## SnAsF (half-Heusler): setting the density by pressure

The goal is the pressure at which SnAsF (half-Heusler) has a density of 5.976 g/cm³, to within 0.020 g/cm³. Runs use PBE in GPAW. Settings available for runs: 0, 1.5, 3 and 6 GPa. Intermediate values are not covered.

The search begins at 0 GPa, with a result of 5.867 g/cm³.
The current result is too low, and pressure raises the density. The search therefore moves to 3 GPa and obtains 6.097 g/cm³.
A straight line through the last two runs reaches the target at about 1.4 GPa. The nearest available setting is 1.5 GPa, which gives 5.986 g/cm³.
That is close enough to the target of 5.976 g/cm³, and no further runs are needed.

All runs from this page are collected below in the order they were carried out.

```
pressure (GPa)	density (g/cm³)
0	5.867
3	6.097
1.5	5.986
```